**What pressure gives ZrTiNb4N6 (C2) the wanted volume per atom**

I search for the pressure that gives ZrTiNb4N6 (C2) a volume per atom of 10.770 Å³ (tolerance 0.020 Å³), calculating with PET-OMat-S in UPET 0.3.1. I can only run the calculations at 0, 3, 6 and 9 GPa.

I start at 0 GPa, which gives 11.002 Å³. The value so far is too high. Since pressure lowers the volume per atom, I moved to 6 GPa, which gives 10.767 Å³. That is within the tolerance, so I stop here after two runs. From interpolation between the runs, 10.770 Å³ itself would fall at about 5.92 GPa.